For 15 crystals that contain oxygen, the band gap is computed one by one with PBE+D4 using VASP, until a value of 0.9 eV within 0.2 eV is found. The geometries used here had been relaxed with PBEsol. For each candidate, the mean atomic mass is available in advance, as shown below.

| candidate | mean atomic mass (u) |
|---|---|
| LuAlO3 (P6_3/mmc) | 50 |
| MgAlInO4 (R3m) | 33 |
| Li2HIO (Pnma) | 32 |
| Bi2O3 (P2_1/c) | 93 |
| InAuO (P-42m) | 109 |
| Al2O3 (C2/m) | 20 |
| MgZnCd2Hg2O6 (Cm) | 68 |
| Na2HIO (Pnma) | 38 |
| Au2O3 (Fdd2) | 88 |
| LaIn2BiO6 (R32) | 67 |
| CaMgSi2O6 (R-3) | 22 |
| Zn3CdSO3 (Pm) | 49 |
| MgCd2Hg3O6 (Cm) | 79 |
| In2O3 (C2/m) | 56 |
| InCu7O4 (C2/m) | 52 |

Among crystals that contain oxygen, those with a higher mean atomic mass have mostly been found to have a smaller band gap. The choice is guided accordingly. The first crystal calculated is Na2HIO, with a band gap of 3.4 eV. Too high a value calls for a higher mean atomic mass, and MgZnCd2Hg2O6, with 68 u, is calculated next, yielding 0.0 eV. A straight line through the last two results puts the target at a mean atomic mass of about 60 u. Of the remaining candidates, In2O3 comes nearest (56 u) and gives 1.0 eV. The target, 0.9 eV, is met by this crystal, which is therefore the one sought.